There are 10 crystals of three elements to choose from. We want one with a mean nearest-neighbour distance of 2.574 Å, give or take 0.040 Å. Each candidate is calculated in turn with PBEsol in VASP 6.6.1.

One property is known from the start: the mean atomic mass. The table lists it for every candidate.

| candidate | structure | mean atomic mass (u) |
|---|---|---|
| YInO3 | P3m1 | 50 |
| MnMo2B2 | P4/mbm | 54 |
| CaMn4O8 | R-3m | 30 |
| Ta4NiPt | I422 | 163 |
| TiCo2Mo | Cmmm | 65 |
| RbPb2I5 | I4/mcm | 142 |
| ZrTiS4 | Cmmm | 45 |
| BaLaCd4 | F-43m | 121 |
| ScOF | R-3m | 27 |
| Ta2GaMo | Heusler | 132 |

Among crystals of three elements, a higher mean atomic mass mostly goes with a larger mean nearest-neighbour distance, according to earlier results. The search uses this to pick the next candidate.

The first candidate is RbPb2I5. Its mean nearest-neighbour distance comes out at 3.247 Å. The result is above the target. We turn to a crystal with a lower mean atomic mass: TiCo2Mo, at 65 u. Its result is 2.574 Å. This is the crystal the search was looking for.